Using UPET and PET-OMat-S, we search for the biaxial strain in the (0001) plane at which LaYAl2O6 (R32) reaches an in-plane stress of 9.9 GPa within 1.0 GPa. Calculations are available only at the following settings: -2.4, -1.2, +1.2 and +2.4 %.

To start, we try −1.2 %, which gives −5.5 GPa. Recall that more stretching needs more tensile stress. The value so far being too low, the next run takes +2.4 %, and the result is 9.7 GPa. We have reached the target of 9.9 GPa within the tolerance, so we stop.